At which share of Ga replaced by In does the median optical transition energy of Ga2S3 (Cc) come to 5.45 eV, within 0.03 eV? Calculations with PBEsol, performed in VASP 6.6.1, are used to answer this. Only the following settings can be evaluated: 0, 25, 50, 75 and 100 %.

An initial run is made at 100 % and gives 5.24 eV.

The opening run was placed at the end of the range and returned a value below the target. This leaves candidate settings on one side only. The run at 75 % follows and yields 5.29 eV.

The change was in the correct direction but insufficient, so the search continues further to 50 %, where the value is 5.45 eV.

This satisfies the tolerance, and the search is concluded.